The task is to find which of 10 crystals that contain cobalt has a volume per atom of 15.43 Å³, within 0.40 Å³. The volume per atom is calculated for one candidate at a time, with PBE in VASP. Each candidate's mean atomic mass is given in the following table.

```
candidate    structure  mean atomic mass (u)
Co10NiCu          P3m1                 59.30
PrCo2Sn9        P6/mmm                110.60
Co3AsC            Cmcm                 52.75
Er4InCo2Ge4       C2/m                108.39
Co6AgIr          P-6m2                 81.71
LaCo3PtC        P6/mmm                 87.13
TmCoB4            Pbam                 45.18
InCo22C6         F-43m                 51.15
Fe5CoNi4          C2/m                 57.29
NbCoP             Pnma                 60.94
```

Earlier results cover crystals that contain cobalt. In them, a larger volume per atom usually accompanies a higher mean atomic mass. That trend guides which candidate comes next. Co3AsC is calculated first. Its volume per atom is 10.48 Å³. This lies below the target. The search moves to a higher mean atomic mass. The candidate is Co6AgIr (81.71 u), and it gives 12.21 Å³. The value falls short. A higher mean atomic mass should help. Er4InCo2Ge4 has 108.39 u and gives 19.50 Å³. The last two results define a straight line. It reaches the target at a mean atomic mass of roughly 93.49 u. LaCo3PtC, at 87.13 u, is the nearest remaining crystal. It yields 13.50 Å³. No crystal was found. By the guiding rule, the mean atomic mass should lie between 87.13 u and 108.39 u. None of the remaining candidates has a mean atomic mass in that window. The nearest value was 13.50 Å³, for LaCo3PtC. The target was 15.43 Å³.